Which of 10 crystals that contain aluminium has an elastic constant C13 of 35 GPa, within 3 GPa? The elastic constant C13 is calculated with SevenNet-0 in SevenNet, one candidate at a time.

Earlier calculations give the volume per atom of each candidate, listed below.

```
candidate          volume per atom (Å³)
Al2Cd3O6 (R3m)                     13.0
Al2GaNi2 (P3m1)                    13.9
Al3AsN2 (P3m1)                     13.5
AlGaInN3 (I4mm)                    11.3
La2AlInO6 (R-3)                    12.8
AlGaCoRu (P4mm)                    12.8
LuMn2AlAs (I4mm)                   16.2
AlInSbAs (P3m1)                    29.9
Al4Cd (R-3m)                       17.9
AlGa2In2As5 (R3m)                  26.1
```

Among crystals that contain aluminium, a larger volume per atom has mostly gone with a lower elastic constant C13 in earlier results, and the search uses this as a guide.

We start with Al2Cd3O6: 109 GPa.

Too high. Next is AlInSbAs, whose volume per atom is larger at 29.9 Å³. Result: 35 GPa.

This is the crystal the search was looking for.